At which biaxial strain in the (100) plane does AlBN2 (P-4m2) reach a mean nearest-neighbour distance of 1.685 Å, within 0.002 Å? Runs with PET-OMAD-S+D3(BJ) in UPET answer this. Runs are possible only at -2, -1, 0, +1 and +2 %.

Starting at +2 %: 1.697 Å. Current result: too high. Because stretching a crystal usually moves its atoms apart, +1 % is the setting to try next. The run gives 1.690 Å.

Drawing a line through the last two results gives about +0.3 %. At 0 % the result is 1.684 Å. That meets the target of 1.685 Å within tolerance. Search closed after three runs.